Our aim is to find the pressure at which SnO2 (rutile) has a shortest interatomic distance of 2.006 Å, within 0.020 Å. To this end we carry out a series of PBE calculations in the unnamed code. We should keep in mind that runs are possible only at -2, -1, 0, 9 and 45 GPa.

The search opens with a run at 0 GPa, which gives 2.089 Å. To correct a value that is too high, we use the fact that pressure usually brings the atoms closer together. It points to 45 GPa as the next setting, for which we find 1.943 Å. Fitting a straight line to the last two points, we expect the target at about 25.6 GPa, so the next run is at 9 GPa, the nearest available setting. It yields 2.047 Å. Between the neighbouring settings 9 GPa and 45 GPa the result passes through the target of 2.006 Å, but neither of them lands within the tolerance. The best we can offer is 9 GPa, at 2.047 Å. A straight line through the two results suggests that the target corresponds to roughly 23.2 GPa.